I looked for the share of Fe replaced by Ta at which the maximum atomic spin moment of Fe (bcc) comes to 2.378 μB, within 0.005 μB, using PBEsol in GPAW. We can only run the calculations at 0, 3.12, 6.25 and 12.5 %.

At 6.25 %, the first run gives 2.366 μB.

That is too low, and one run does not show which way to go, so the second run is at 0 %. It gives 2.115 μB.

Since that step went the wrong way, the next setting is 12.5 %, on the other side, giving 2.379 μB.

That is close enough to 2.378 μB, so no further runs are needed.